**The pressure at which Ti3WSi4 (Pm) reaches a target lattice parameter c**

The question here is which pressure gives Ti3WSi4 (Pm) a lattice parameter c of 6.4177 Å, within 0.0050 Å. We calculate the lattice parameter c with PBE, using VASP 6.6.1. Our runs are limited to the settings 0, 2.5, 5 and 7.5 GPa.

At 5 GPa, our first run yields 6.3412 Å. The current value is too low, and pressure usually shortens the lattice parameters. The next setting is therefore 2.5 GPa. It returns 6.3772 Å. Drawing a straight line through the last two results, we place the target at about -0.3 GPa. At 0 GPa, the nearest setting we can use, the result is 6.4157 Å. The search stops here, with three runs in total, because this value matches 6.4177 Å closely enough.

To keep track of the steps, the table below sets out every run in the order in which it happens.

```
pressure (GPa)   c (Å)
5               6.3412
2.5             6.3772
0               6.4157
```